What biaxial strain in the (010) plane brings the density of Ti2TaNbSi4 (Pmmm) to 6.405 g/cm³, within 0.010 g/cm³? This was settled by calculations with PBE, using SIESTA 5.4.2. The settings at which runs are possible are limited to -1.6, -0.8, 0, +0.8 and +1.6 %.

The search was started at −0.8 %, where 6.545 g/cm³ was obtained. Because the result so far was too high and stretching a crystal usually lowers its density, 0 % was chosen next. It gave 6.484 g/cm³. A linear estimate from the last two runs puts the target at about +1.04 %, so the nearest setting available, +0.8 %, was used next. It gave 6.428 g/cm³. The step brought the value closer, but not close enough, so +1.6 % was tried next, further in the same direction. It gave 6.374 g/cm³. The target of 6.405 g/cm³ could not be met within the tolerance. It falls between the results for +0.8 % and +1.6 %, two neighbouring settings, and of these +0.8 % is closer, with 6.428 g/cm³. Interpolating linearly between the two results places the target at about +1.14 %.